Screening crystals of four elements by density

Our aim was to identify, among 9 crystals of four elements, a crystal with a density of 5.34 g/cm³ to within 0.20 g/cm³. Each candidate's density was calculated in turn with PBE in VASP. The table below gives the mean atomic mass of each candidate, which was known before the search began.

\begin{tabular}{lrr}
\hline
candidate & structure & mean atomic mass (u) \\
\hline
Si2Ge3PbN8 & Pm & 42 \\
Si7Ge3Sn3C & Cm & 56 \\
LaZn2SnAs & P4/nmm & 93 \\
Y2AlBN4 & Pmm2 & 34 \\
GeSn2Pb4C & Pm & 144 \\
Fe3NiAg2Pt6 & C2/m & 134 \\
TiIrRu2O8 & Pmmm & 48 \\
Al4GaIn3N8 & P1 & 40 \\
Zn4B3SbO10 & Cm & 32 \\
\hline
\end{tabular}

Since earlier work on crystals of four elements found that a higher mean atomic mass usually accompanies a higher density, the candidates were chosen with this in mind.

The search opened with Zn4B3SbO10, which gave 4.44 g/cm³. The result was too low. We therefore chose a candidate with a higher mean atomic mass, Si2Ge3PbN8 with 42 u, and obtained 5.51 g/cm³. The search therefore stopped with this crystal as the one being looked for.